Screening crystals that contain oxygen by effective hole mass

I look among 9 crystals that contain oxygen for one with an effective hole mass of 2.480 mₑ within 0.100 mₑ, calculating each candidate in turn with PBE in VASP 6.6.1. I list below the band gap of each candidate, as known from earlier calculations.

```
candidate,structure,band gap (eV)
TiPbSO2,Amm2,1.28
LiTaGeO5,Pnma,3.90
YTi2TaO8,I-4m2,2.69
Ti3SnO8,R-3,1.60
HfTi3O8,Immm,1.96
TaSi2BiO8,I-4m2,1.73
LiYZrHfO6,I-4,3.94
Y2Te2O,P-6m2,0.56
HfZn2GeO6,R3,2.83
```

Among crystals that contain oxygen, those with a larger band gap have mostly shown a larger effective hole mass in earlier results. I relied on this when selecting candidates.

1. LiTaGeO5 comes first, and its effective hole mass is 2.696 mₑ.
2. Too high, so next comes HfZn2GeO6 with a smaller band gap of 2.83 eV, giving 3.425 mₑ.
3. The result for HfZn2GeO6 moved away from the target, against the rule of thumb, so the band gap is not all that counts. I continue the search. Since the value is above the target, I choose HfTi3O8, whose band gap is smaller at 1.96 eV. Its result is 2.528 mₑ.

So this crystal is the one I was looking for, found after three runs.